# Searching crystals that contain mercury for a chosen elastic constant C33

One by one, 12 crystals that contain mercury are calculated with MACE-MPA-0 in MACE 0.3.16, with the goal of finding an elastic constant C33 of 78 GPa within 3 GPa. Earlier calculations give the volume per atom of each candidate, as listed in the following table.

| candidate | structure | volume per atom (Å³) |
|---|---|---|
| ZrHgSeO2 | P4/mmm | 19.33 |
| CdHg2S3 | P3m1 | 26.86 |
| AlGaHgO4 | R3m | 11.82 |
| AlCuHg2Se4 | I-4 | 26.28 |
| Cu2HgSiSe4 | I-42m | 23.39 |
| Zn3HgTe2SeS | P3m1 | 27.47 |
| MnAl9HgMo | P-6m2 | 17.09 |
| CdHg4TeS4 | R3m | 28.84 |
| Zn2CdHgS4 | P3m1 | 23.33 |
| Zn3HgSeS3 | P3m1 | 22.67 |
| AlCu5Hg2 | I4/mmm | 14.66 |
| Mg8Hg4Te7Se4S | P3m1 | 32.44 |

Earlier results give a useful pointer here: among crystals that contain mercury, those with a larger volume per atom tend, in most cases, to have a lower elastic constant C33. The first candidate is AlGaHgO4, and its elastic constant C33 comes out as 262 GPa. As the value is too high, the next candidate should have a larger volume per atom. For Mg8Hg4Te7Se4S, with 32.44 Å³, the calculation gives 59 GPa. A straight line through the last two results puts the target at a volume per atom of about 30.51 Å³. Among the remaining candidates, CdHg4TeS4 comes nearest, at 28.84 Å³, and it gives 76 GPa. This crystal is therefore the one being looked for, and the search stops.